The aim was to find, among 14 crystals of space group Pm, a crystal whose mean nearest-neighbour distance is 2.58 Å to within 0.03 Å. Each candidate was calculated separately using PBEsol in the unnamed code.

The mean atomic mass of each candidate is already known and is listed below.

| candidate | mean atomic mass (u) |
|---|---|
| AlIn2PN2 | 52.6 |
| CuAg2Ir9 | 167.4 |
| Zn2CdHgSe2S2 | 83.2 |
| Ba4Cl3F5 | 62.6 |
| HfWO5 | 63.2 |
| NbCo4Ni3Si4 | 51.4 |
| NiPdSiGe | 66.5 |
| Pt4SiGe3 | 128.3 |
| CoNi3Si3Ge | 49.0 |
| YAl2GaN4 | 33.6 |
| Al4Ga4Sb3As5 | 70.4 |
| Al2Ga4Sb2PN3 | 54.1 |
| AlGa2InAs4 | 72.6 |
| Al2Ga4SbP5 | 50.8 |

As a guide, earlier results for crystals of space group Pm suggest that a higher mean atomic mass usually goes with a larger mean nearest-neighbour distance, and candidates are chosen on that basis.

For the first candidate, AlIn2PN2, the mean nearest-neighbour distance comes out as 2.11 Å. That is too low, so the next candidate should have a higher mean atomic mass: Pt4SiGe3, at 128.3 u. It gave 2.46 Å. A linear estimate from the last two results points to a mean atomic mass near 154.3 u. The closest remaining candidate is CuAg2Ir9, at 167.4 u, which gives 2.66 Å. I have to report that the search did not turn up the crystal. From the data collected so far, and following the selection rule, its mean atomic mass ought to lie between 128.3 u and 167.4 u. No candidate that has not yet been tried sits in that window. For reference, the closest result was 2.66 Å for CuAg2Ir9.